**Finding the biaxial strain in the (100) plane that gives SiGe (Pmma) a chosen density**

The question here is at which biaxial strain in the (100) plane the density of SiGe (Pmma) comes to 4.10 g/cm³, to within 0.01 g/cm³. Calculations with PBEsol in Quantum ESPRESSO are used to find it. For this question, results are available only for -3, -2, -1 and 0 %.

At 0 %, the first calculation yields 3.93 g/cm³. The result is too low. Physics helps with the next choice here: stretching a crystal usually lowers its density. Following this, we move to -2 %, which gives 4.05 g/cm³. If we draw a straight line through the last two results, it meets the target near -2.8 %. We therefore run at -3 %, the closest available setting, and obtain 4.10 g/cm³. That lies close enough to the target of 4.10 g/cm³, and the search is complete after three runs.